## Screening crystals of space group P4/nmm for a required effective hole mass

This search covers 15 crystals of space group P4/nmm. The goal is an effective hole mass of 0.184 mₑ within 0.030 mₑ, and candidates are calculated one after another using r2SCAN in VASP.

The table below lists the minimum direct gap of each candidate, taken from earlier calculations.

| candidate | minimum direct gap (eV) |
|---|---|
| LaMnBiO | 0.948 |
| NaMnBi | 0.891 |
| LaMnPO | 1.226 |
| BaMnSbF | 1.140 |
| RbCdP | 1.003 |
| RbLiS | 3.534 |
| NaCdSb | 0.440 |
| ZrSO | 1.189 |
| ZrPbN2 | 0.993 |
| HfPbN2 | 0.997 |
| TlAgTe | 1.251 |
| CaLiSb | 1.198 |
| SrAgSCl | 1.666 |
| LaMnAsO | 1.255 |
| LaMnSbO | 1.049 |

We rely on a trend seen earlier for crystals of space group P4/nmm: where the minimum direct gap is larger, the effective hole mass is mostly larger as well. This helps decide which candidate comes next.

The calculation for LaMnPO, our first candidate, returns 0.662 mₑ. That is above the target, so the next candidate should have a smaller minimum direct gap: NaCdSb, whose minimum direct gap is 0.440 eV. It gives 0.175 mₑ. The calculation for NaCdSb gives 0.175 mₑ, which meets the target. We stop here after two runs.